Among 11 crystals that contain titanium, a crystal with a density of 10.5 g/cm³, within 0.2 g/cm³, was sought. Candidates were calculated one after another using PBEsol in VASP.

The candidates and their known mean atomic mass were as follows.

```
candidate   structure  mean atomic mass (u)
TiSiSnC          Pmm2                 51.67
TiNb2C       P6_3/mmc                 61.42
TiS            P4/nmm                 39.96
TiMoC2         P4/mmm                 41.96
Ti3Ru2Os        P-3m1                 89.33
TiS         rock salt                 39.96
TiPt3      Cu3Au type                158.28
TiWSi2           Imm2                 71.97
TiMoN          P2_1/c                 52.61
HfTiMoN3         I4mm                 60.72
Ti2TaVO8         Cmm2                 37.97
```

In earlier results for crystals that contain titanium, a higher density was mostly found where the mean atomic mass was higher. This trend guided the search. The first candidate was TiS (P4/nmm), with a density of 4.5 g/cm³. The value was too low. The search moved to a higher mean atomic mass with Ti3Ru2Os (89.33 u), which gave 10.5 g/cm³. With a result within the tolerance around the target of 10.5 g/cm³, this crystal was taken as the match after two runs.